Locating the biaxial strain in the (001) plane at which Ti2Cd (I4/mmm) reaches a target c-axis phonon-limited resistivity at 300 K

For Ti2Cd (I4/mmm), we search for the biaxial strain in the (001) plane that brings the c-axis phonon-limited resistivity at 300 K to 39.20 μΩ cm within 0.40 μΩ cm. Each run is a PBEsol calculation in the unnamed code. The choice is limited to -0.8, 0, +0.8 and +1.6 %. Runs at other settings are not possible.

A first run at 0 % yields 37.23 μΩ cm. This is too low, and one run does not tell us which way to go, so a second run is made at +1.6 %. It gives 41.69 μΩ cm. The last two points, joined by a straight line, suggest about +0.71 %. We take the nearest available setting, +0.8 %, which gives 39.32 μΩ cm. Since this is within the tolerance, we stop here.

Below, the same runs are set out in a single table, in the order in which they were carried out.

| strain (%) | c-axis phonon-limited resistivity at 300 K (μΩ cm) |
|---|---|
| 0 | 37.23 |
| 1.6 | 41.69 |
| 0.8 | 39.32 |